The question here is at which pressure the mean nearest-neighbour distance of TaSbCl8 (Cmmm) reaches 2.3916 Å, within 0.0004 Å. We answer it with optB88-vdW calculations in CP2K. The available settings are limited to 0, 0.5, 1, 1.5 and 2 GPa.

The first calculation is done at 0 GPa. It comes out at 2.3983 Å. Our current value is too high, and pressure usually brings the atoms closer together. The search therefore moves to 0.5 GPa, which gives 2.3962 Å. From a straight line through the previous two runs, the estimate is about 1.60 GPa. The next run is at 1.5 GPa, as near to it as we can get, giving 2.3919 Å. The result is close enough to the target, so we are done after three runs.